Which strain along [001] under uniaxial stress brings the band gap of SiGe3O8 (C2/m) to 4.245 eV, within 0.004 eV? HSE06@PBE calculations in GPAW are made at several settings to find out. Before these calculations, all structures had been relaxed with r2SCAN. The available settings are limited to -1, 0, +1 and +2 %.

The run at 0 % comes first and gives 4.289 eV. With the result too high and only one run so far, a second is made at −1 %: 4.328 eV.

A straight line through the last two runs reaches the target at about +1.1 %. The nearest available setting, +1 %, gives 4.263 eV. A linear estimate points to roughly +1.6 %, so the next run is at the nearest setting, +2 %. It gives 4.245 eV. This is within the tolerance. The search ends after four runs.